**Tuning the volume per atom of ZnSe (wurtzite) by adjusting the share of Zn replaced by Hg**

The question is simple: for which share of Zn replaced by Hg does the volume per atom of ZnSe (wurtzite) come to 27.02 Å³, within a margin of 0.30 Å³? Calculations with PBEsol in the unnamed code supply the answer. Any answer has to come from a short list, since runs are available at 0, 25, 50, 75 and 100 % and nowhere in between.

Starting at 50 %, we obtain 25.43 Å³. Too low, then. Since one result says nothing about the direction of change, a further run follows at 25 %, producing 23.86 Å³. Drawing a straight line through the two most recent results puts the target near 75 %. We run at 75 %, the closest setting on offer, and get 27.09 Å³. That is within the tolerance, so the search stops here.